# Tuning the lattice parameter b of La2AuSi3Ge3 (Amm2) through the pressure

We search for the pressure that gives La2AuSi3Ge3 (Amm2) a lattice parameter b of 4.0343 Å within 0.0030 Å. The lattice parameter b is calculated with PBEsol in VASP 6.6.1. Only the settings 0, 1, 2 and 4 GPa are available for calculation.

Run 1 is at 0 GPa and gives 4.0533 Å.

The search has so far given a value that is too high. We used the fact that pressure usually shortens the lattice parameters to choose the next setting. That setting is 1 GPa. The result is 4.0362 Å.

The target is met within the tolerance. The search ends with this run.